PBE+D3(BJ) calculations in Quantum ESPRESSO locate the biaxial strain in the (001) plane that gives GeSnO4 (P2_1/c) a minimum direct gap of 1.165 eV, within 0.030 eV. A prior PBEsol relaxation fixes the structures used here. We can run calculations only at -1.6, -0.8, 0, +0.8 and +1.6 %.

The first run, at 0 %, gives 1.002 eV. The value falls short of the target. A single run gives no direction, so we try -0.8 % next and get 1.158 eV. That meets the target of 1.165 eV within the tolerance, and the search stops.